This part looks for the biaxial strain in the (001) plane that gives Ni2Cu3 (C2/m) a density of 8.754 g/cm³, within 0.020 g/cm³. All runs use PBE in VASP. Calculations are only available at the following settings: -2.4, -1.2, 0, +1.2 and +2.4 %.

Our first run is at 0 % and gives 8.924 g/cm³.

The value so far is too high. Since stretching a crystal usually lowers its density, the next setting to try is +2.4 %, which gave 8.743 g/cm³.

That is within the tolerance, so the search stops here.